At what pressure does AlB2N3 (Fmm2) reach a volume per atom of 9.06 Å³, to within 0.02 Å³? Calculations with LDA in SIESTA 5.4.2 answer this. The set of possible runs is fixed: 0, 1, 2 and 3 GPa.

At 0 GPa, the first value obtained is 9.55 Å³. So far the result is too high, and we know that pressure lowers the volume per atom. That points to 1 GPa as the next setting. It gives 9.37 Å³. A linear estimate from the last two runs gives about 2.7 GPa. The nearest setting we can use is 3 GPa, and it yields 9.07 Å³. This meets the target of 9.06 Å³ within the tolerance, so no further runs are needed.